**The volume per atom of GeSn3O8 (Pmmm) as a function of biaxial strain in the (001) plane**

The question here: at what biaxial strain in the (001) plane does the volume per atom of GeSn3O8 (Pmmm) reach 11.05 Å³, within 0.01 Å³? We answer it with rigid-ion Morse calculations in LAMMPS 22 Jul 2025. Only the settings -1.5, -1, -0.5 and 0 % can actually be computed here.

Starting at 0 %, we obtain 11.32 Å³. So far the result is too high. We know that stretching a crystal usually gives it more volume. That points us to -0.5 %, and this run gives 11.23 Å³. A straight line through the last two runs reaches the target at about -1.50 %. The nearest available setting is -1.5 %, and it gives 11.05 Å³. That meets the target, so we stop after three runs.